Target: a density of 5.035 g/cm³ for LiTaAuCl6 (R3), with a tolerance of 0.020 g/cm³. We vary the pressure and calculate each case with rev-vdW-DF2 in VASP. Only 0, 0.5, 1 and 1.5 GPa are possible settings for a run here.

We start at 1 GPa and get 5.002 g/cm³.

The value so far is too low. Since pressure raises the density, the next setting to try is 1.5 GPa, and it gives 5.091 g/cm³. The two neighbouring settings 1 GPa and 1.5 GPa give results on either side of 5.035 g/cm³, and both are outside the tolerance. 1 GPa is the nearer of the two, with 5.002 g/cm³. If we connect the two results with a straight line, it meets 5.035 g/cm³ at about 1.19 GPa.